The task is to pick out, from 11 crystals that contain zirconium, one that has a band gap of 2.7 eV within 0.1 eV. We calculate the band gap for a single candidate at a time with PBEsol, run in CP2K.

For each candidate the mean atomic mass is known in advance, as the following table shows.

| candidate | structure | mean atomic mass (u) |
|---|---|---|
| Zr3Ru2WSi3 | Amm2 | 83 |
| ZrSiO4 | P2_12_12 | 31 |
| Ba2ZrTiO6 | Amm2 | 51 |
| ZrSi2C3 | P6_3mc | 31 |
| ZrWN2 | R-3m | 76 |
| Sr2ZrSnO6 | C2/m | 48 |
| ZrTiPb2O6 | R3m | 65 |
| ZrNi3 | P6_3/mmc | 67 |
| ZrO2 | P4_2/nmc | 41 |
| ZrGe3O8 | Cm | 36 |
| BaZr2SnO6 | Pmm2 | 53 |

Earlier work on crystals that contain zirconium shows a trend that helps here, since a higher mean atomic mass tends to come with a smaller band gap. Following this trend, we can pick the next candidate more sensibly.

A first calculation for ZrSiO4 gives 3.0 eV.

Since the result is too high, the next candidate should have a higher mean atomic mass. ZrO2, at 41 u, gives 4.0 eV.

For ZrO2 the rule of thumb fails, since the value moved away from the target. We keep in mind that the mean atomic mass is not all that counts and continue. Since the result is too high, the next candidate should have a higher mean atomic mass. Ba2ZrTiO6, at 51 u, gives 2.7 eV.

Since this result falls within the tolerance, we have found the crystal that matches 2.7 eV, after three runs.